Finding the biaxial strain in the (001) plane that gives GePb4C3 (P-4m2) a chosen volume per atom

The question here is at which biaxial strain in the (001) plane the volume per atom of GePb4C3 (P-4m2) reaches 20.73 Å³, within 0.05 Å³. We answer it with PET-OMAD-S calculations in UPET. Keep in mind that runs are possible only at -3, -1.5, 0, +1.5 and +3 %, and at no other setting.

At +1.5 %, our first calculation comes out at 21.47 Å³. Here the physics tells us where to go: stretching a crystal usually gives it more volume. Our value is too high, so we step to −1.5 % and get 20.95 Å³. Putting a straight line through the last two results puts the target at roughly −2.8 %. The closest setting is −3 %, and there we get 20.73 Å³. Close enough, so no further runs are needed.